Which of 11 crystals of two elements has a Fermi velocity of 3.7 ×10⁵ m/s within 0.2 ×10⁵ m/s? Fermi velocity is calculated one candidate at a time with PBE in VASP. Structures were relaxed beforehand with r2SCAN. Candidates and their known mean atomic mass:

```
candidate  structure  mean atomic mass (u)
CaAu3         I4/mmm                157.75
CaMg3          Fm-3m                 28.25
NbPd3         I4/mmm                103.04
AlRu3           Immm                 82.55
TaC        rock salt                 96.48
AlMo3           Immm                 78.71
AuO2        fluorite                 76.32
Nb3Al           Immm                 76.43
LaAu            Cmcm                167.94
CsO2          I4/mmm                 54.97
CaAg3         I4/mmm                 90.92
```

Previous results for crystals of two elements mostly pair a higher mean atomic mass with a higher Fermi velocity, and candidates are chosen accordingly.

The first candidate, CsO2, gives 0.9 ×10⁵ m/s.

Below the target, so a higher mean atomic mass is tried next. TaC, at 96.48 u, gives 9.5 ×10⁵ m/s.

The last two results, joined linearly, point to a mean atomic mass of about 68.48 u. Of those left, AuO2 is closest (76.32 u). Result 3.3 ×10⁵ m/s.

Linear estimate for mean atomic mass: about 77.62 u. Next AlMo3, the nearest remaining at 78.71 u: 3.8 ×10⁵ m/s.

Match found after four runs: this crystal meets 3.7 ×10⁵ m/s within tolerance.